### Among crystals of space group R3: a crystal with a target band gap

Here, 11 crystals of space group R3 are candidates. One of them should have a band gap of 2.92 eV, within 0.10 eV. The candidates are calculated one by one with PBEsol, using VASP.

Earlier calculations give the following values of mean nearest-neighbour distance for the candidates.

| candidate | mean nearest-neighbour distance (Å) |
|---|---|
| InNi2AsO6 | 1.93 |
| YAlGaBiO6 | 2.00 |
| Ru4SiPb3 | 2.51 |
| Ir3RuSi3Ge | 2.50 |
| Pd4SeS7 | 2.21 |
| CuAuSn2 | 2.64 |
| NiPbBi2O6 | 2.12 |
| MgZn5Se6 | 2.45 |
| MgTiBi2S6 | 2.50 |
| Mg2HfTiO6 | 1.97 |
| MgIn2GeO6 | 1.97 |

It has been found for crystals of space group R3 that, where the mean nearest-neighbour distance is larger, the band gap is mostly smaller. This guides the search. A first calculation is made for CuAuSn2. It gives 0.00 eV. Too low a value is found. Next comes YAlGaBiO6, whose mean nearest-neighbour distance is smaller, at 2.00 Å. The result is 2.90 eV. The crystal sought has therefore been found.